Among 14 crystals of space group Immm, we want the one that reaches a transverse speed of sound of 3.81 km/s, within 0.10 km/s. We compute the transverse speed of sound with PET-OMat-S in UPET, one crystal after another. From earlier calculations we already have the mean nearest-neighbour distance of each candidate, and we put them in a table.

| candidate | mean nearest-neighbour distance (Å) |
|---|---|
| Zr2Ti3N5 | 2.16 |
| Sc2InN3 | 2.25 |
| Co2IrSi6 | 2.35 |
| Zr2HfN3 | 2.27 |
| TiNbSi2 | 2.59 |
| AlCo2Rh | 2.50 |
| CuAgAu2Sn2 | 2.76 |
| Li4AgCl5 | 2.56 |
| Hf3Ti2N5 | 2.19 |
| TiTaSi2 | 2.59 |
| TiVSi2 | 2.54 |
| ScTiB4 | 2.00 |
| NbW3Si8 | 2.64 |
| InNi2Sb | 2.76 |

Earlier results for crystals of space group Immm show that those with a larger mean nearest-neighbour distance mostly have a lower transverse speed of sound. We use that to pick which candidate to try. We start with TiNbSi2, and its transverse speed of sound comes out at 3.60 km/s. That lands too low. We choose Li4AgCl5, which has a smaller mean nearest-neighbour distance of 2.56 Å, and get 2.35 km/s. That goes against the rule of thumb: Li4AgCl5 takes us away from the target. Clearly mean nearest-neighbour distance isn't the whole story, so we continue. Since we're below the target, we try Zr2HfN3, with its smaller mean nearest-neighbour distance of 2.27 Å. It gives 3.75 km/s. This crystal fits 3.81 km/s, and the search ends here after three runs.